The search concerns Be2Ge (antifluorite): which biaxial strain in the (110) plane gives a density of 3.950 g/cm³, within 0.009 g/cm³? It is carried out with PBEsol in the unnamed code. Calculations are possible at 0, +0.75, +1.5 and +2.25 % and at no other setting.

At 0 %, the first result is 3.973 g/cm³. The value so far is too high. Since stretching a crystal usually lowers its density, +1.5 % was run next. It gave 3.884 g/cm³. The target is enclosed by the runs at 0 % and +1.5 %, so +0.75 % is run next and gives 3.930 g/cm³. No available setting satisfies the tolerance. 0 % and +0.75 % are neighbours whose results enclose 3.950 g/cm³, but neither is close enough. +0.75 % is the closest, with 3.930 g/cm³. Linear interpolation between them gives about +0.40 %.